# Tuning the minimum direct gap of Ba2TiPbO6 (Pmm2) by strain along [100] under uniaxial stress

At what strain along [100] under uniaxial stress does the minimum direct gap of Ba2TiPbO6 (Pmm2) reach 0.93 eV, within 0.01 eV? To be settled by PBEsol calculations in VASP 6.6.1. The available settings are -3.6, -2.4, -1.2 and 0 %. No runs are possible between or beyond them.

Began at 0 % and got 0.89 eV.
A value below the target at the end of the range leaves only one direction open. The run with -2.4 % comes next and gives 0.99 eV.
From a linear estimate the target lies at about -1.0 %. The run at -1.2 %, as near as is available, gives 0.93 eV.
This is close enough to 0.93 eV, so the search ends here, after three runs.